Question: which of 11 crystals of space group C2/m that contain nitrogen has an effective electron mass of 0.29 mₑ, within 0.01 mₑ? We calculate the effective electron mass one candidate at a time, using PBE in VASP. Before these calculations, all structures had been relaxed with PBEsol. Earlier calculations give the minimum direct gap of each candidate. The table below lists them.

```
candidate,minimum direct gap (eV)
HfSiGe4N8,1.1
Sc4GaN5,1.3
Sc3InN4,1.4
Sc4InN5,1.4
Sc3Al2InN6,0.8
YSc3Al2N6,0.5
Sc5InN6,1.0
Sc3GaN4,1.3
Sc3In2N5,1.5
YSc2In2N5,1.5
Lu3InN4,1.6
```

The choice is guided by earlier results for crystals of space group C2/m that contain nitrogen. They show that a larger minimum direct gap mostly comes with a larger effective electron mass.

Candidate 1 is Lu3InN4. It gives 0.35 mₑ.

Too high. We move to a smaller minimum direct gap and try Sc3InN4 (1.4 eV). The result is 0.48 mₑ.

Against expectation, Sc3InN4 lands further from the target. Other factors besides the minimum direct gap play a role. Since the value is too high, we look for a smaller minimum direct gap. Sc3Al2InN6 has 0.8 eV. It gives 0.28 mₑ.

The result is close enough to the target. So this crystal is the one we wanted.